**Finding the share of N replaced by Sb that gives GaIn3N4 (Pm) its wanted lattice parameter b**

For GaIn3N4 (Pm), we search for the share of N replaced by Sb that brings the lattice parameter b to 4.429 Å, within 0.070 Å. Each run uses PET-OMat-S in UPET. Only the settings 0, 50, 75 and 100 % are available for a run, and the search stays within them.

The search begins at 50 %, which gives 3.974 Å. This is too low, and a single run does not show which way to go. A second run at 75 % gives 4.285 Å. The last step goes the right way but not far enough, so we move on to 100 %. It gives 4.618 Å. Between 75 % and 100 %, which sit next to each other among the settings, the result crosses 4.429 Å. Neither value lies within the tolerance, so the search ends without a match. 75 % gives the nearest result, 4.285 Å. Interpolating linearly, the target falls at about 86 %.

The next table sums up the runs in the order in which the text describes them.

| share replaced (%) | b (Å) |
|---|---|
| 50 | 3.974 |
| 75 | 4.285 |
| 100 | 4.618 |